Searching films that contain arsenic for a given work function

There are 9 candidates, all films that contain arsenic. The goal is a work function of 3.990 eV, with a tolerance of 0.030 eV. Calculations use PBE in Quantum ESPRESSO, one crystal at a time. Earlier calculations give the mean nearest-neighbour distance of each candidate:

```
candidate       crystal structure    film  mean nearest-neighbour distance (Å)
LaRh2As2(100)              P4/nmm   6.5 Å                                2.589
LaZn2InAs(100)             P4/nmm   9.4 Å                                2.759
BeGeAsP(11-20)                R3m   5.7 Å                                2.231
Mo5As4(110)                  I4/m  13.7 Å                                2.536
LiFeAs(100)                P4/nmm   5.7 Å                                2.421
BaCoNiAs2(100)              I-4m2   4.0 Å                                2.459
AlNi2As(010)               Pmc2_1  17.0 Å                                2.358
NbAs(100)                  I4_1md   6.9 Å                                2.568
CoPdAs(010)                  Pnma   7.4 Å                                2.381
```

The choice is guided by earlier results for films that contain arsenic. There, a larger mean nearest-neighbour distance usually means a smaller work function.

The search starts with NbAs(100). The result is 4.565 eV. The result exceeds the target. So the search moves to a larger mean nearest-neighbour distance, picking LaZn2InAs(100) (2.759 Å). The result is 3.977 eV. This is the crystal sought. The search ends.